Finding the right strain along [111] under uniaxial stress for the minimum direct gap of HfSiO4 (F-43m)

You wanted to know what strain along [111] under uniaxial stress brings the minimum direct gap of HfSiO4 (F-43m) to 5.255 eV, give or take 0.004 eV. I ran PBEsol calculations in SIESTA to find out. I should mention that I'm limited to -3.6, -2.4, -1.2 and 0 %, and runs at any other setting aren't possible.

The first run, at 0 %, gave 5.266 eV. The first run used a setting at one end of the range, and its result was too high. That leaves only the settings on one side, so I tried −1.2 % next, which gave 5.252 eV. That falls within the tolerance, so no further runs were needed. Exactly 5.255 eV would, by interpolation between the runs, correspond to about −0.94 %.